## Tuning the volume per atom of Zn4Si2GeSnN8 (P1) by changing the strain along [100] under uniaxial stress

In this example, the question is at which strain along [100] under uniaxial stress the volume per atom of Zn4Si2GeSnN8 (P1) reaches 11.353 Å³, within 0.009 Å³. To answer it, we run calculations with SevenNet-l3i5+D3(BJ) in SevenNet. Before you choose, check which settings are available. The calculations exist only for -3, -2, -1 and 0 %.

Our first try is at 0 %, and it gives 11.417 Å³.

So far the value is too high. Since stretching a crystal usually gives it more volume, the next setting should lie on the side this points to, so we try -1 %. It gives 11.357 Å³.

Since this lies within the tolerance, no further runs are needed.